The question here is at which biaxial strain in its plane the band gap of GaIn3Te4 (single layer) reaches 1.28 eV, within 0.03 eV. We answer it with PBE calculations in GPAW 26.7.0. We were able to run the calculations at 0, +1.5, +3 and +4.5 %, and at no other settings.

We begin at +4.5 %, which yields 0.63 eV. Since the value from the first run is too low and that run already used the end of the range, every remaining candidate lies on one side. The next candidate, +3 %, gives 0.83 eV.

From a straight line through the latest two values, the target falls at roughly −0.4 %. Running the nearest setting, 0 %, gives 1.27 eV. This is within the tolerance, and the search ends with three runs in total.